## Screening crystals of three elements for maximum zone-centre phonon frequency without LO shift

Calculations with MACE-MPA-0 in MACE determine the maximum zone-centre phonon frequency without LO shift of 12 crystals of three elements, one at a time, until one comes to 579.77 cm⁻¹, within 10.00 cm⁻¹. Earlier calculations give the volume per atom for every candidate, as listed below.

```
candidate   structure  volume per atom (Å³)
Co2NiCu            Cm                  11.2
SrLiO2         P4/mmm                  13.8
Zn2HgSe3   I2_12_12_1                  23.3
Ni3Au2Sb2          Cm                  17.2
MgZn3O4          P3m1                  12.3
TaNb3N4            C2                  11.0
VMo2N3         Cmc2_1                   9.7
CaNdMg4         F-43m                  28.0
NaGaSe2        I4/mcm                  24.3
InCuSe2         I-42d                  25.4
MnFe4Ni11          Cm                  11.3
Lu3MgO          Pm-3m                  21.5
```

Earlier data on crystals of three elements show that the maximum zone-centre phonon frequency without LO shift is mostly lower where the volume per atom is larger. This holds for crystals of three elements and directs the search.

The search starts with MnFe4Ni11, which gives 256.18 cm⁻¹. The target lies above this value, so VMo2N3, at a smaller volume per atom of 9.7 Å³, is calculated next: 577.36 cm⁻¹. This is the crystal sought. The search took two runs.